**Matching a desired formation energy within a set of crystals of space group C222_1**

The task is to pick, from 9 crystals of space group C222_1, a crystal with a formation energy of −1.78 eV/atom within 0.09 eV/atom. We calculate the formation energy with PBE in Quantum ESPRESSO 7.5, one candidate at a time. Earlier calculations give the mean nearest-neighbour distance for every candidate, as listed in the following table.

```
candidate  mean nearest-neighbour distance (Å)
Ti3MoN2                                   2.03
SiO2                                      1.62
AlGaBP3                                   2.13
Li2AlGaO4                                 1.83
AlGaBAs3                                  2.25
SiCO4                                     1.43
Li2GaInO4                                 1.92
AlGaBSb3                                  2.44
AlGaBN3                                   1.72
```

The choice is guided by a trend seen in earlier results for crystals of space group C222_1: a larger mean nearest-neighbour distance mostly comes with a higher formation energy. For Ti3MoN2, the first candidate, the result is −1.08 eV/atom. This is too high, so we turn to a crystal with a smaller mean nearest-neighbour distance: Li2AlGaO4, with 1.83 Å. It gives −2.35 eV/atom. From a linear estimate based on the last two candidates, a mean nearest-neighbour distance of about 1.92 Å should meet the target. The nearest remaining crystal is Li2GaInO4, with 1.92 Å, and its result is −1.84 eV/atom. This is the crystal we wanted, and the search ended after three runs.